Finding the pressure that gives Mg3Ag2P2S (P4/mmm) the wanted volume per atom

At what pressure does Mg3Ag2P2S (P4/mmm) reach a volume per atom of 16.8 Å³, within 0.1 Å³? To find out, I run calculations with PET-OMAD-S in UPET. The calculations can be set up at 0, 4, 8, 12 and 16 GPa, and at no other settings.

The first run, at 0 GPa, gives 17.6 Å³. So far the result is too high. It is known that pressure lowers the volume per atom. That points to 8 GPa as the next setting, and it gives 16.2 Å³.

Linearly, the last two runs point to about 4.6 GPa. The run at 4 GPa, as close as the settings allow, gives 16.8 Å³. This meets the target of 16.8 Å³ within the tolerance, which ends the search.